## Search over the pressure for a target minimum direct gap of ZnS (zinc blende)

For ZnS (zinc blende), the pressure was varied to bring the minimum direct gap to 2.331 eV, within 0.010 eV. Each run was a PBE+D3 calculation in PySCF. For the geometry, structures that had previously been relaxed with PBEsol were used. Calculations could be done only for the settings 0, 1.5, 3, 4.5 and 6 GPa, and no values between or beyond these were available.

I started at 0 GPa, which gave 2.174 eV. Since the first run had been at the end of the available settings and its value was too low, the remaining candidates all lay on one side. Running 1.5 GPa next gave 2.253 eV. The last two runs, joined by a straight line, pointed to about 3.0 GPa. Since the nearest available setting was 3 GPa, the run was made there. It gave 2.328 eV. This result was close enough to the target of 2.331 eV, and the search was stopped after three runs.